### Determination of the pressure at which ZrO2 (fluorite) attains a specified lattice parameter a

For ZrO2 (fluorite), the pressure is to be found at which the lattice parameter a equals 5.0969 Å within 0.0020 Å. Runs are made with PBE in SIESTA. No settings other than 0, 2, 4 and 6 GPa are available for runs.

Starting at 0 GPa, the calculation yields 5.1259 Å. A value that is too high has been obtained up to this point. Given that pressure usually shortens the lattice parameters, the next run is made at 4 GPa. The result is 5.0980 Å. With this result inside the tolerance, the search is complete after two runs.